Goal: find the biaxial strain in the (0001) plane at which the Poisson's ratio of MgGeN2 (P3m1) reaches 0.2728, within 0.0010. We run PBEsol calculations in Quantum ESPRESSO 7.5. The only settings we can calculate are -0.75, 0, +0.75 and +1.5 %.

The run at 0 % gives 0.2792. Above target, direction unknown. Second run at +0.75 %: 0.2724. The value is close enough to 0.2728, so the search closes after two runs.